The question was at which biaxial strain in the (001) plane the volume per atom of Li2InPb (Heusler) would reach 21.756 Å³, within 0.020 Å³. Calculations with PBE in SIESTA 5.4.2 were used to answer it. No settings other than 0, +1, +2 and +3 % could be used for the runs.

Starting at +3 %, the calculation gave 21.926 Å³.

Because stretching a crystal usually gives it more volume, and the value up to this point was too high, +1 % was taken as the next setting. It yielded 21.568 Å³.

By a linear estimate through the last two points, the target lay at about +2.1 %. At +2 %, the nearest setting that could be used, the result was 21.743 Å³.

This lay within the tolerance of the target, and the search ended there after three runs.